Finding the strain along [001] under uniaxial stress that gives CuPt3 (Pmmm) a target transverse strain

Here we search for the strain along [001] under uniaxial stress that brings the transverse strain of CuPt3 (Pmmm) to 1.04 % within 0.10 %, using MEAM in LAMMPS. We can only run the calculation at the following settings: -2.4, -1.2, +1.2 and +2.4 %.

At −1.2 %, the starting point, the result is 0.50 %. So far the result is too low. We know that a crystal that is stretched in one direction usually shrinks across it, and this tells us which side to move to. The next setting is −2.4 %, and it gives 1.00 %. Since this lies within the tolerance, we stop here.